Locating a target minimum optical phonon frequency among crystals of space group P3m1

Suppose we need a crystal with a minimum optical phonon frequency of 84 cm⁻¹, within 3 cm⁻¹, from a set of 15 crystals of space group P3m1. Calculations with PBE in VASP are done for one candidate after another.

Earlier calculations give the bulk modulus for every candidate, as listed in the following table.

| candidate | bulk modulus (GPa) |
|---|---|
| GaInAsP | 57.68 |
| MgZnCd2O4 | 101.01 |
| Zn3CdSe4 | 52.58 |
| Be3HgSeS3 | 72.44 |
| Zn2BeHgS4 | 66.00 |
| TaNbC | 240.11 |
| ScAl2InN4 | 154.77 |
| AlGa3SbAs3 | 55.43 |
| Mg2Cd2TeS3 | 47.41 |
| Al3CuPt | 124.32 |
| Si3Ge | 81.60 |
| Be3HgS4 | 76.43 |
| Zn2Cd4TeS5 | 53.29 |
| HgSiAsN | 74.88 |
| Mg2PBr | 47.22 |

In earlier results for crystals of space group P3m1, the bulk modulus and the minimum optical phonon frequency mostly rise together, those with a higher bulk modulus having a higher minimum optical phonon frequency. We follow this trend in choosing.

Starting with TaNbC, we obtain 143 cm⁻¹. The result is too high. Following the rule of thumb, we pick ScAl2InN4, which has a lower bulk modulus of 154.77 GPa, and obtain 85 cm⁻¹. This is the crystal that was sought, so the search ends here.